Screening crystals of space group P3m1 by maximum zone-centre phonon frequency without LO shift

Among 12 crystals of space group P3m1, we look for one with a maximum zone-centre phonon frequency without LO shift of 239 cm⁻¹ ± 20 cm⁻¹. Candidates are calculated one by one with PBEsol in Quantum ESPRESSO. From earlier calculations, the candidates have the following bulk moduli:

| candidate | bulk modulus (GPa) |
|---|---|
| MgZn3TeS3 | 62 |
| In2AsP | 61 |
| Zn2Cd2SeS3 | 65 |
| InAlSb2 | 48 |
| HgCdTe2 | 42 |
| Hg2TeS | 48 |
| ZnCdSe2 | 56 |
| ScGa2InO6 | 179 |
| Cd2TeSe | 46 |
| SiGe | 82 |
| HfMoC | 224 |
| Ag2ICl | 34 |

Earlier calculations on crystals of space group P3m1 show bulk moduli and maximum zone-centre phonon frequencies without LO shift rising mostly together: a higher bulk modulus tends to come with a higher maximum zone-centre phonon frequency without LO shift. The search relies on this. The first candidate is Cd2TeSe, with a maximum zone-centre phonon frequency without LO shift of 175 cm⁻¹. The result lies below the target. A crystal with a higher bulk modulus comes next, MgZn3TeS3 (62 GPa), and gives 362 cm⁻¹. This is too high, so the next candidate has a lower bulk modulus: Hg2TeS, at 48 GPa. It gives 236 cm⁻¹. With this result, the crystal fits the target of 239 cm⁻¹, and no further candidates are needed. The search took three runs.